**A search of crystals that contain arsenic for a prescribed Young's modulus**

This entry searches 10 crystals that contain arsenic for a Young's modulus of 58.52 GPa, allowing a deviation of 2.00 GPa. Each candidate is calculated separately with PBEsol in VASP.

The table below gives, for each candidate, the mean nearest-neighbour distance obtained in earlier calculations.

```
candidate           mean nearest-neighbour distance (Å)
AlGa4As4P (I-4m2)                                2.4281
AlIn5Sb3As3 (P3m1)                               2.6616
Be2SiSnSbAs3 (P1)                                2.3295
Ba4As2O (I4/mmm)                                 2.8892
AlIn3As4 (P3m1)                                  2.5653
Al2B3As2P3 (Imm2)                                2.1042
Al4Sb2AsP (P-42m)                                2.4863
RbSnAs (P6_3mc)                                  2.9471
In5As2P3 (R3m)                                   2.5636
Ga4SbAs2P (Pmm2)                                 2.4284
```

The choice follows a trend seen in earlier results for crystals that contain arsenic, in which a larger mean nearest-neighbour distance mostly goes with a lower Young's modulus.

Starting with RbSnAs, one obtains a Young's modulus of 41.36 GPa.

The value lies below the target. The search therefore turns to Ba4As2O, whose mean nearest-neighbour distance of 2.8892 Å is smaller, and obtains 59.01 GPa.

This crystal is the one sought, and the search concludes after two runs.